The question is at which pressure the change in volume per atom of Si2GeO6 (C222) reaches −5.007 %, within 0.400 %. I approached it with PBEsol calculations in VASP. Calculations can only be run at the following settings: 3, 6, 9 and 12 GPa.

At 12 GPa, the calculation gives −9.703 %. With the first run at the end of the available range giving a value that is too low, all remaining settings lie on one side of it. Of these, 6 GPa is tried next and gives −4.838 %. This lies within the tolerance, so the search ends here.